Among 11 crystals of space group R3m, one with a shear modulus of 35 GPa is sought. The tolerance is 2 GPa. Calculations use PET-MAD-S 1.6+D3(BJ) in UPET and cover one candidate per run.

For each candidate, the volume per atom was calculated earlier. The table below collects these values.

| candidate | volume per atom (Å³) |
|---|---|
| ScInN2 | 14.931 |
| MoAsBr | 20.529 |
| GaSe | 24.391 |
| MoSe2 | 20.568 |
| NaGaTeS | 28.912 |
| Zn2CdHgS4 | 22.158 |
| GaIn4N5 | 14.610 |
| MgZn4Se2S3 | 21.108 |
| Al2SbP | 24.425 |
| Si6SnC7 | 11.046 |
| ScBiTe2Se | 29.570 |

The choice of candidates relies on earlier results for crystals of space group R3m. There, the shear modulus mostly falls as the volume per atom rises. Those with a larger volume per atom mostly have a lower shear modulus.

First, ScBiTe2Se is tried. Its shear modulus is 25 GPa. Since the value is too low, Al2SbP follows. Its volume per atom of 24.425 Å³ is smaller. The calculation gives 34 GPa. The condition is fulfilled by this crystal. No further candidates are examined.